In this section I look among 13 crystals of three elements for one whose formation energy is -0.3670 eV/atom, to within 0.0600 eV/atom. Each candidate was calculated in turn with r2SCAN-L, using VASP.

From earlier calculations, the mean nearest-neighbour distance of each candidate is already known. I list these values in the following table.

```
candidate  structure  mean nearest-neighbour distance (Å)
Al3Cu2Rh      P4/mmm                                2.574
Ta2SiGe         Cmmm                                2.586
HfV3C4         Pm-3m                                2.151
Ta2W3C5        P-6m2                                2.215
MgZrN2          P3m1                                2.080
Zr3TaC4        Pm-3m                                2.321
MgGeP2         I-42d                                2.384
CaMnO2        P4/mmm                                2.071
Cu3AgPt2        P3m1                                2.626
TiCu4Ir        F-43m                                2.514
Al4TeS3        Pm-3m                                2.687
Ti2VGe6         C222                                2.632
Ti3AlCu2      P4/mmm                                2.707
```

For crystals of three elements, previous results indicate that the formation energy is mostly higher when the mean nearest-neighbour distance is larger. This tells me which candidate to take next.

1. A first calculation, for Cu3AgPt2, gives -0.0671 eV/atom.
2. Since the value exceeds the target, the next candidate should have a smaller mean nearest-neighbour distance. I chose TiCu4Ir (2.514 Å) and obtained -0.1688 eV/atom.
3. On a linear estimate, the target corresponds to a mean nearest-neighbour distance of about 2.296 Å. Among the candidates not yet tried, Zr3TaC4 is closest with 2.321 Å. Its result is -0.9498 eV/atom.
4. Since the value falls short of the target, the next candidate should have a larger mean nearest-neighbour distance. I chose MgGeP2 (2.384 Å) and obtained -0.3846 eV/atom.

That matches the target of -0.3670 eV/atom, and the search among the crystals is complete.